## Exercise: finding a target ionisation energy among films with (100) faces that contain oxygen

In this exercise, the ionisation energy of 14 films with (100) faces that contain oxygen is calculated one candidate at a time, using PBEsol in VASP, until one comes within 0.2 eV of 5.6 eV.

The following table gives the band gap for each candidate, as found in earlier calculations.

| candidate | crystal structure | film | band gap (eV) |
|---|---|---|---|
| ZrTiO4(100) | Pmma | 5.8 Å | 2.189 |
| RbO(100) | Immm | 4.2 Å | 0.985 |
| TiSnO4(100) | I-4m2 | 3.8 Å | 2.890 |
| ScInO3(100) | C2/m | 11.5 Å | 2.033 |
| ScTaO4(100) | I-4m2 | 7.8 Å | 3.444 |
| LiGaO2(100) | Pna2_1 | 13.5 Å | 1.980 |
| BSbO4(100) | I-4 | 12.0 Å | 2.294 |
| CaLaAlO4(100) | I4mm | 5.6 Å | 2.203 |
| BaPbO3(100) | I4/mcm | 9.0 Å | 0.421 |
| ZrHfO4(100) | I-4m2 | 6.0 Å | 3.618 |
| Sr4Sb2O(100) | I4/mmm | 4.9 Å | 0.828 |
| HfO2(100) | I4_1/amd | 4.0 Å | 4.276 |
| Mg3Zn2O5(100) | C2/m | 13.0 Å | 0.209 |
| Sr2LiReO6(100) | I4/m | 5.5 Å | 1.111 |

In earlier results for films with (100) faces that contain oxygen, crystals with a larger band gap have usually had a higher ionisation energy. The search makes use of this trend.

We start with Mg3Zn2O5(100). Its ionisation energy is calculated to be 4.2 eV. The result is below the target, so we move to a crystal with a larger band gap. We choose Sr2LiReO6(100) (1.111 eV), which gives 5.1 eV. A linear estimate from the last two results suggests a band gap of about 1.612 eV. Among those left, LiGaO2(100) is nearest, with 1.980 eV. Its result is 5.7 eV. The target of 5.6 eV is met within the tolerance, so this is the crystal we wanted.